The question is at which biaxial strain in the (0001) plane the minimum direct gap of MgCl2 (R-3m) reaches 6.6 eV, to within 0.1 eV. We answer it by calculation with HSE06@PBE in GPAW. The crystal structures were relaxed beforehand with PBE+D3(BJ). The calculations are limited to a fixed set of settings, namely -1.2, 0, +1.2 and +2.4 %, and no values in between are available.

We begin at 0 % and obtain 7.0 eV.

We are too high, but one run does not show which direction lowers the value. A second run at -1.2 % gives 7.1 eV.

We moved further from the target with that step. At +2.4 %, on the opposite side, the result is 6.6 eV.

This meets the target: at +2.4 % the value is 6.6 eV, after three runs in all.